Using Quantum ESPRESSO 7.5 with PBE, we search for the biaxial strain in the (001) plane that gives YSc4N5 (Immm) a strain normal to the plane of 0.74 %, accepting any result within 0.10 % of this value. Runs are available at -3, -1.5, +1.5 and +3 % and at no other setting.

The search opens with a run at +3 %, which gives -1.24 %. As the current result is too low and a crystal that is stretched in a plane usually gets thinner across it, the search continues on the side this indicates, with -1.5 %. That run gives 0.73 %. This lies within the tolerance around the target of 0.74 %, so the search ends here after two runs.